The task: find which of 11 crystals that contain gallium reaches a formation energy of -0.92 eV/atom, within 0.05 eV/atom, calculating one candidate at a time with PBEsol in Quantum ESPRESSO.

Known values of mean atomic mass for the candidates:

```
candidate    structure  mean atomic mass (u)
YGa3O6              R3                  39.4
Zr3HfGa2          Fmm2                  98.6
AlGa2N3             R3                  34.7
AlGa5Sb6            Pm                  92.2
Ga2InAg3C3       P-62m                  68.2
Al4Ga3As6N         R3m                  55.8
Ga2B2SbAsN2         Pm                  48.2
Y3GaN4            P3m1                  49.1
YGaN2             P3m1                  46.7
Ga7As3P4            Cm                  59.8
AlGa3P2N2         Cmm2                  40.8
```

In earlier results for crystals that contain gallium, mean atomic mass and formation energy mostly rise together, a higher mean atomic mass coming with a higher formation energy. The next candidate is chosen accordingly.

For AlGa3P2N2, the first candidate, the formation energy is -0.39 eV/atom. This is above the target. A candidate with a lower mean atomic mass should help, and AlGa2N3 has one, at 34.7 u. Its result is -0.90 eV/atom. The search therefore ends here with the crystal sought.